The question is this. At what pressure does the density of In3SbTe2 (Immm) reach 6.68 g/cm³, within 0.01 g/cm³? We answer it with PBE calculations in the unnamed plane-wave code. Calculations can be run at -2, -1, 0, 0.3, 0.7, 1.5, 3, 5, 7.5 and 10 GPa, and at no other setting.

To begin, we take -2 GPa. This yields 6.26 g/cm³. So far the value is too low. Since pressure raises the density, the search moves to 0.7 GPa. The result is 6.71 g/cm³. The target is now bracketed by -2 GPa and 0.7 GPa. In between lies 0 GPa. There the value is 6.61 g/cm³. A straight line through the last two runs reaches the target at about 0.49 GPa. The nearest setting available is 0.3 GPa. It gives 6.66 g/cm³. Here no setting is good enough. The target, 6.68 g/cm³, lies between the results for 0.3 GPa and 0.7 GPa, which are neighbours. Both are outside the tolerance. Of the two, 0.3 GPa comes closest with 6.66 g/cm³. Interpolating linearly, the target would be reached at about 0.46 GPa.

All of these runs are collected in the following table. They appear in the order they were carried out.

```
pressure (GPa)  density (g/cm³)
-2                         6.26
0.7                        6.71
0                          6.61
0.3                        6.66
```